**Protocol: finding a chosen Young's modulus within a set of crystals of space group C222_1**

Target: a Young's modulus of 84 GPa, within 8 GPa, among 13 crystals of space group C222_1. Method: MACE-MPA-0 in MACE 0.3.16, one candidate per run. The table below summarises the volume per atom for each candidate, taken from earlier calculations.

```
candidate   volume per atom (Å³)
SiO2                       15.80
Si3GeSnC5                  11.94
SiCO4                      10.62
NaLiAl2Se4                 25.99
Li2AlGaO4                  11.32
Zn5Te2SeS2                 24.53
NaLiAl2O4                  12.05
Na2MgSiO4                  13.42
NaLiAl2S4                  22.33
GePb3C2                    22.72
Na2HgSiO4                  15.10
GaIn2P3                    24.69
LuSc2TaO7                  12.00
```

For crystals of space group C222_1, earlier results suggest that the volume per atom and the Young's modulus mostly move in opposite directions. Candidates with a larger volume per atom are therefore expected to have a lower Young's modulus.

1. LuSc2TaO7 is calculated first, and its Young's modulus is 225 GPa.
2. The result lies above the target, which points to a larger volume per atom. The next candidate is GePb3C2, with 22.72 Å³, and it gives 64 GPa.
3. A linear estimate from the last two results places the target near a volume per atom of 21.39 Å³. The closest remaining candidate is NaLiAl2S4, with 22.33 Å³, which yields 33 GPa.
4. NaLiAl2S4 takes the value further from the target, not closer, which shows that the volume per atom is only part of the picture. The search carries on. Because the last result falls short of the target, SiO2 is taken next for its smaller volume per atom of 15.80 Å³. Its result is 64 GPa.
5. The result lies below the target, which points to a smaller volume per atom. The next candidate is Na2MgSiO4, with 13.42 Å³, and it gives 84 GPa.

This crystal is the one that was looked for, so the search ends here.